Finding the biaxial strain in the (0001) plane at which Zn3CdSe2S2 (P3m1) reaches a target band gap

The task is to find the biaxial strain in the (0001) plane at which Zn3CdSe2S2 (P3m1) has a band gap of 0.358 eV, to within 0.009 eV. Each run uses LDA in GPAW. The geometries are those obtained by relaxing each crystal with PBE. Runs can only be done at -3.6, -2.4, -1.2 and 0 %. Nothing in between is available.

The first run, at -3.6 %, gives 0.279 eV.
Run 1 was at an end of the available range. The value was too low. The search continues on the one remaining side. Setting -1.2 % gives 0.419 eV.
From a linear estimate through the last two points, the target lies near -2.2 %. The closest available setting, -2.4 %, yields 0.358 eV.
This meets the tolerance, which ends the search after three runs.

The table lists all runs described above, in the order in which they were made.

| strain (%) | band gap (eV) |
|---|---|
| -3.6 | 0.279 |
| -1.2 | 0.419 |
| -2.4 | 0.358 |